Finding the right biaxial strain in the (110) plane for a chosen minimum direct gap in Ca2OsH6 (Fm-3m)

The aim is to find the biaxial strain in the (110) plane that gives Ca2OsH6 (Fm-3m) a minimum direct gap of 4.081 eV, within 0.002 eV. This is worked out with a series of calculations using HSE06 in VASP. Before these calculations, the structures had been relaxed with PBEsol. The possible settings are -1, 0, +1 and +2 %. Runs at other values are not an option.

The first run, at 0 %, gives 4.077 eV. That lies below the target. To see which way to go, a second run is made at -1 %, and it gives 4.082 eV. With 4.082 eV at -1 %, the target is met after two runs.